The aim is to identify, among 12 films that contain arsenic, one with an ionisation energy of 5.058 eV within 0.040 eV. The candidates are calculated one after the other with LDA in SIESTA 5.4.2. The structures used here had previously been relaxed with r2SCAN.

For each candidate, the band gap has already been calculated. The values are given below.

| candidate | crystal structure | film | band gap (eV) |
|---|---|---|---|
| Ga2In3As3P2(11-20) | R3m | 4.1 Å | 1.7 |
| CuSiAsS(11-20) | R3m | 3.8 Å | 1.3 |
| AlGaSbAs(11-20) | P3m1 | 4.2 Å | 1.6 |
| KNa2AsO4(100) | I-42m | 8.6 Å | 3.1 |
| Al5SbAs3P(11-20) | R3m | 8.1 Å | 1.0 |
| GaAlAs2(11-20) | R3m | 4.0 Å | 1.8 |
| In2AsP(11-20) | R3m | 8.4 Å | 1.1 |
| Al2Ga3Sb4As(100) | Imm2 | 8.6 Å | 0.5 |
| CuAsS(100) | Pnma | 11.3 Å | 0.2 |
| BaCd2As2(10-11) | P-3m1 | 13.9 Å | 0.4 |
| In2SbAs(11-20) | P3m1 | 8.9 Å | 0.9 |
| Ga2In3As5(11-20) | R3m | 6.3 Å | 0.5 |

Among films that contain arsenic, earlier results indicate that the ionisation energy is mostly higher where the band gap is larger. The candidates are selected with this in mind.

The calculation is first performed for CuSiAsS(11-20), yielding an ionisation energy of 5.546 eV. A crystal with a smaller band gap is needed because the last value is too high. The choice falls on Al2Ga3Sb4As(100) (band gap 0.5 eV), which gives 4.785 eV. A straight line through the last two results places the target at a band gap of about 0.8 eV. Of the candidates left, In2SbAs(11-20) comes nearest, with 0.9 eV, and it gives 5.038 eV. With this, the crystal that was sought has been found.